**Finding the right strain along [001] under uniaxial stress for a target uniaxial stress in SnO2 (rutile)**

At which strain along [001] under uniaxial stress does the uniaxial stress of SnO2 (rutile) come to 4.3 GPa, within 0.9 GPa? I tried to answer this with LDA calculations in SIESTA. I could only run the calculations at -3, -1.5, +1.5 and +3 %, so the answer has to come from those settings.

I began with −1.5 %, which gives −4.6 GPa. So far the value was too low. It is well established that more stretching needs more tensile stress, so the next setting to try was +3 %, and it gave 8.1 GPa. Fitting a straight line to the last two runs points to about +1.7 %. The nearest setting, +1.5 %, gives 4.3 GPa. This falls within the tolerance, and I stopped there.